I looked among 11 crystals of space group P-6m2 that contain tin for a volume per atom of 14.520 Å³, within 0.500 Å³. The volume per atom was calculated for one candidate after another, with MACE-MPA-0 in MACE.

I already had the mean atomic mass for each candidate, as given below.

```
candidate     mean atomic mass (u)
Ba2Sn2Te3Se3                   113
CdCu2Sn                         90
AgAu2Sn3                       143
Au2SnBi                        180
ZnGa2SnO6                       42
Cu5Sn                           73
Co4GeSn                         71
InNiSn2                        103
V3Fe3Sn2                        70
ZnIn2SnO6                       51
YMn6Ge4Sn2                      73
```

For crystals of space group P-6m2 that contain tin, earlier results indicate that a higher mean atomic mass mostly goes with a larger volume per atom, and I chose the candidates with this in mind.

A first run for AgAu2Sn3 gives 23.951 Å³. The result lies above the target, so the next candidate was CdCu2Sn, with a lower mean atomic mass of 90 u. Its result is 19.233 Å³. That is too high, so I turned next to a crystal with a lower mean atomic mass: V3Fe3Sn2, whose mean atomic mass is 70 u. It gives 14.808 Å³. This crystal meets the target of 14.520 Å³, and I ended the search here.